We search 16 crystals that contain tin for a crystal whose density is 10.1 g/cm³ to within 0.2 g/cm³. Each candidate is calculated separately with SevenNet-0, using SevenNet.

For all candidates, the mean atomic mass is known in advance:

```
candidate      structure  mean atomic mass (u)
MgNi2Sn          Heusler                 65.10
LaSn2               Cmmm                125.44
InAuPdSn            P3m1                134.23
GeSn3              I-42d                107.19
TiSnPb2O6           P4mm                 67.70
Na4SnO3               Cc                 32.33
CaCdSn2O6             R3                 48.59
ZrSnPb2O6         P4/mmm                 72.03
SiGe2SnO8             P2                 35.00
Ti3SnPb2O9         P-3m1                 54.71
VNi2Sn           Heusler                 71.76
MnNiRhSn           F-43m                 83.81
Cu2AgSn            F-43m                 88.42
Ca2SiGeSn2O10         C2                 36.14
MgCdSn2O6         Pmc2_1                 47.01
Ni3Ag2PdSn2           Pm                 91.96
```

Earlier results for crystals that contain tin show that those with a higher mean atomic mass mostly have a higher density, and we use this to guide the choice.

Starting with MnNiRhSn, we obtain 9.4 g/cm³.

Since the result is below the target, the next candidate should have a higher mean atomic mass. We choose Ni3Ag2PdSn2 (91.96 u), which gives 9.8 g/cm³.

From a straight line through the two most recent results, the target corresponds to a mean atomic mass of about 98.07 u. The closest remaining crystal is GeSn3 (107.19 u), with a result of 6.7 g/cm³.

With GeSn3, the result moved the wrong way. The rule of thumb is only a rough guide, and the mean atomic mass is not all that matters. We carry on. Since the result is below the target, the next candidate should have a higher mean atomic mass. We choose InAuPdSn (134.23 u), which gives 10.1 g/cm³.

This crystal meets the target within the tolerance, and no further candidates need to be checked.